For 11 crystals that contain cadmium, the elastic constant C33 is not yet known. The crystal that reaches 56.8 GPa, within 2.0 GPa, is located by calculating the candidates successively with PBE in GPAW 26.7.0. Earlier calculations provide the formation energy for every candidate. These values are given in the following table.

```
candidate	structure	formation energy (eV/atom)
Zn5CdSeS5	P3m1	-0.758
InCd	WC type	0.041
Cd3Br4F2	I4/mmm	-1.248
BaCd2AsP	P4mm	-0.518
MgZn2CdS4	P3m1	-0.912
Ga2CdS4	I-4	-0.697
CdPb2Te3	P-3m1	-0.355
Zn3CdTe4	P3m1	-0.447
CdSnS3	R-3	-0.428
ZnCdHgS3	P3m1	-0.525
Cd2HgSeS2	P3m1	-0.493
```

The selection is guided by a trend found earlier for crystals that contain cadmium: those with a higher formation energy tend to have a lower elastic constant C33. The first candidate is Zn5CdSeS5, for which the elastic constant C33 comes out as 123.5 GPa. As the result exceeds the target, the next candidate should have a higher formation energy. InCd, with 0.041 eV/atom, gives 47.7 GPa. As the result falls short of the target, the next candidate should have a lower formation energy. CdPb2Te3, with -0.355 eV/atom, gives 58.0 GPa. The search thus ends with this crystal, whose value matches the target of 56.8 GPa within the tolerance.